## Screening crystals that contain selenium by band gap

We search 12 crystals that contain selenium for a band gap of 0.657 eV within 0.070 eV, computing one candidate at a time with PW91 in FLEUR MaX-R8.1. Before these calculations, another method, PBEsol, relaxed the structures. Here is the known mean atomic mass of each candidate.

<table>
<tr><th>candidate</th><th>mean atomic mass (u)</th></tr>
<tr><td>Be2TeSe (P-4m2)</td><td>56.15</td></tr>
<tr><td>Pb2SeS (R-3m)</td><td>131.36</td></tr>
<tr><td>MgZnSe2 (R3m)</td><td>61.91</td></tr>
<tr><td>NbCu3Se3S (R3m)</td><td>69.06</td></tr>
<tr><td>Zn4Hg2Te3Se3 (P3m1)</td><td>106.87</td></tr>
<tr><td>MgZnSeS (R3m)</td><td>50.18</td></tr>
<tr><td>In2SeS (Pmn2_1)</td><td>85.17</td></tr>
<tr><td>Hg4TeSe2S (P-42m)</td><td>140.00</td></tr>
<tr><td>CoSe2 (Pa-3)</td><td>72.29</td></tr>
<tr><td>Zn2TeSe (P-4m2)</td><td>84.33</td></tr>
<tr><td>HfTiSe4 (P2_1/m)</td><td>90.37</td></tr>
<tr><td>Cd2SnPb2Se5 (R3m)</td><td>115.28</td></tr>
</table>

Earlier results for crystals that contain selenium show that a higher mean atomic mass mostly goes with a smaller band gap. We use this to choose the next candidate.

First you compute MgZnSe2 and get 1.653 eV.

Too high, so you choose Zn4Hg2Te3Se3, whose mean atomic mass is higher at 106.87 u. The calculation gives 0.000 eV.

Joining the last two results by a straight line, you expect the target at a mean atomic mass of about 89.00 u. You pick HfTiSe4, at 90.37 u, and get 0.272 eV.

From a linear estimate, the target sits at a mean atomic mass of about 67.02 u. NbCu3Se3S, with 69.06 u, is the nearest candidate left and gives 1.381 eV.

A linear estimate from the last two results points to a mean atomic mass near 82.97 u. The closest remaining candidate is Zn2TeSe (84.33 u), which yields 0.984 eV.

Since the value exceeds the target, In2SeS comes next, with a higher mean atomic mass of 85.17 u. It gives 0.643 eV.

The value is close enough to 0.657 eV, so this crystal is the answer.